Which share of Se replaced by Te brings the lattice parameter a of LiFeSeS (P3m1) to 3.5064 Å, within 0.0010 Å, was established by successive LDA calculations with the unnamed plane-wave code. Calculations are available only at 0, 25, 75 and 100 %, so the search is confined to these settings.

The first calculation, at 75 %, gives 3.5228 Å. This is too high, and a single run does not show in which direction to move, so a second calculation is made at 100 %. It gives 3.5297 Å. A linear estimate based on the two most recent runs places the target near 16 %, so the next calculation is made at 25 %, the closest available setting. It yields 3.5069 Å. This is close enough to the target of 3.5064 Å, and the search ended after three runs.